## Tuning the minimum direct gap of SiGeO4 (Cmmm) by biaxial strain in the (001) plane

Find the biaxial strain in the (001) plane at which SiGeO4 (Cmmm) has a minimum direct gap of 4.48 eV, within 0.02 eV. The runs use mBJ in VASP. Before these calculations, the crystal structures were relaxed with PBE. Runs are possible only at -1.5, -0.75, 0, +0.75 and +1.5 %.

A first run at 0 % yields 4.28 eV.

One run below the target fixes no direction, so a second is made at -0.75 %, giving 4.37 eV.

The last two runs, joined by a straight line, meet the target at about -1.67 %. At -1.5 %, the nearest setting, the result is 4.47 eV.

The result meets the target 4.48 eV within the tolerance, so no further run is needed.